At which share of Ge replaced by Si does the volume per atom of MgGeN2 (Pna2_1) come to 12.02 Å³, to within 0.06 Å³? This is answered here by PBE calculations using GPAW. The available settings are restricted to 0, 25, 50, 75 and 100 %.

At 25 %, a value of 11.82 Å³ is obtained.

This is too low. Since one run does not show which direction to take, a second run is made at 0 %, giving 12.14 Å³.

The results for 0 % and 25 %, two adjacent settings, bracket the target of 12.02 Å³, yet neither lies within the tolerance, so no setting can be given. Of the two, 0 % comes closest, with 12.14 Å³. The target is reached at about 9 % when a straight line is drawn between the two results.